We ask what biaxial strain in the (0001) plane brings the band gap of NaYSe2 (R-3m) to 2.536 eV, allowing a deviation of 0.010 eV. The answer is sought through calculations with HSE06@PBE in GPAW 26.7.0. Before these calculations were made, the structures had been relaxed with a different method, PBEsol. At our disposal are runs at the settings -2.4, -1.6, -0.8 and 0 % and at no others, and it is within this set that the answer has to be found.

A first calculation at 0 % yields 2.783 eV.

The search began at an end of the available settings, where the result proved too high. With every remaining option on the opposite side, the natural next step was −1.6 %, and it produced 2.620 eV.

Drawing a straight line through the last two points, one expects the target near −2.42 %. The run at −2.4 %, the nearest setting to this, yields 2.531 eV.

The value is within the tolerance, so the search stops at this point.

A complete record of the runs, listed in the order of their execution, is given in the table below.

| strain (%) | band gap (eV) |
|---|---|
| 0 | 2.783 |
| −1.6 | 2.620 |
| −2.4 | 2.531 |